Which of 13 crystals that contain germanium has a volume per atom of 17.32 Å³, within 0.70 Å³? Candidates are calculated one by one with r2SCAN in VASP.

Available beforehand: mean atomic mass for every candidate.

<table>
<tr><th>candidate</th><th>mean atomic mass (u)</th></tr>
<tr><td>Si4GeC3 (Amm2)</td><td>27.63</td></tr>
<tr><td>GeSn6C5 (Pmm2)</td><td>70.41</td></tr>
<tr><td>Ni3RuSi3Ge (R3)</td><td>54.25</td></tr>
<tr><td>Si11Ge (C2)</td><td>31.80</td></tr>
<tr><td>TiNbSi2Ge2 (C2)</td><td>57.03</td></tr>
<tr><td>TiSiGe2O8 (Pmmn)</td><td>29.10</td></tr>
<tr><td>Ge2Sn (C2/m)</td><td>87.99</td></tr>
<tr><td>Ge5Sn3 (R3)</td><td>89.91</td></tr>
<tr><td>LaAlGe (I4_1md)</td><td>79.51</td></tr>
<tr><td>Ge5Sn3 (Pm)</td><td>89.91</td></tr>
<tr><td>Al4GeO8 (C2/m)</td><td>23.73</td></tr>
<tr><td>Al2GeSe (I-42d)</td><td>51.39</td></tr>
<tr><td>GeC7 (P-43m)</td><td>19.59</td></tr>
</table>

For crystals that contain germanium, a higher mean atomic mass has mostly gone with a larger volume per atom in earlier results. That trend steers the selection.

The first crystal calculated is TiNbSi2Ge2, with a volume per atom of 15.13 Å³. Result too low. Next candidate GeSn6C5, mean atomic mass 70.41 u, higher than before. Result 17.81 Å³. This crystal is the one the search was looking for.